The aim is to find the pressure at which the band gap of KLaTiO4 (P4/nmm) equals 2.53 eV to within 0.01 eV. Calculations were performed with LDA in CP2K 2026.2. Within this data set, the setting takes the values 0, 2.5, 5 and 7.5 GPa only.

A first run was made at 0 GPa. It gives 2.44 eV. An end setting was used first and its value is too low. Only one side is left to search, and 2.5 GPa comes next, with 2.47 eV. From a straight line through the previous two runs, the target is expected at about 7.5 GPa. The next run was therefore made at 7.5 GPa and gives 2.53 eV. The deviation from the target of 2.53 eV is within the tolerance, and the search ends after three runs.